# Finding the biaxial strain in the (001) plane that gives Ga2AsP (P-4m2) a chosen density

Calculations with PBEsol in GPAW are used to find the biaxial strain in the (001) plane at which the density of Ga2AsP (P-4m2) comes to 4.624 g/cm³, within 0.007 g/cm³. Only the settings 0, +1, +2 and +3 % are available for runs.

The first run, at 0 %, gives 4.677 g/cm³. It is known that stretching a crystal usually lowers its density. As the value obtained so far is too high, the search moves to +1 %, and the result there is 4.628 g/cm³. The target, 4.624 g/cm³, is reached within the tolerance, so the search ends.